The aim is to find, among 9 crystals that contain lanthanum, one with a band gap of 1.95 eV, to within 0.07 eV. Candidates are calculated one after another with PBEsol+U, using SIESTA 5.4.2. All structures used here come from an earlier relaxation with PBE.

For every candidate the mean atomic mass is known in advance. It is given in the table below.

\begin{tabular}{lr}
\hline
candidate & mean atomic mass (u) \\
\hline
La3LuO6 (Pm) & 69 \\
NaLaZr2O6 (P4/mmm) & 44 \\
NaLaTi2O6 (P4/mmm) & 35 \\
LaTiBiO6 (P312) & 55 \\
KLaZr2O6 (Fm-3m) & 46 \\
KLaHf2O6 (Fm-3m) & 63 \\
KLaTi2O6 (Fm-3m) & 37 \\
LaTiAsO6 (P312) & 40 \\
La3ScO6 (Amm2) & 56 \\
\hline
\end{tabular}

In previous results for crystals that contain lanthanum, the band gap is mostly larger when the mean atomic mass is higher. That trend guides which candidate to try. We start with La3LuO6. Its band gap comes out as 3.66 eV. That is above the target, so the next candidate has a lower mean atomic mass: KLaTi2O6, at 37 u. It gives 1.96 eV. So this crystal meets the target 1.95 eV, and no further candidates need to be checked.